The search covers 10 crystals of space group Cm that contain phosphorus. Target: a band gap of 0.535 eV, within 0.060 eV. Each run is one PBE+D3 calculation in GPAW 26.7.0 for one candidate. The structures used here come from an earlier relaxation with PBE. Known in advance: the mean atomic mass of each candidate. Here it is:

```
candidate,mean atomic mass (u)
Ga4In4As3P5,69.86
Al2Ga2InAsP4,50.70
AlGa3Au2P6,67.99
Ba4Zn2Bi2AsP,120.39
Al6As5P,47.29
AlIn3P4,61.92
GaIn3P4,67.26
Al2Ga3Sb4P,78.11
Ga8SbAsP6,58.77
In8SbAsP6,81.32
```

We use a trend from earlier results. In crystals of space group Cm that contain phosphorus, the band gap is mostly smaller when the mean atomic mass is higher.

For AlIn3P4, the first candidate, the band gap is 1.001 eV. The result is above the target. Next: a crystal with a higher mean atomic mass, namely In8SbAsP6 (81.32 u). Result: 0.000 eV. A straight line through the last two results reaches the target at a mean atomic mass near 70.95 u. The closest candidate still left is Ga4In4As3P5 (69.86 u), which gives 0.309 eV. This is too low. So the next crystal should have a lower mean atomic mass. We take GaIn3P4, with mean atomic mass 67.26 u. It gives 0.502 eV. This is the crystal we wanted. It took four runs.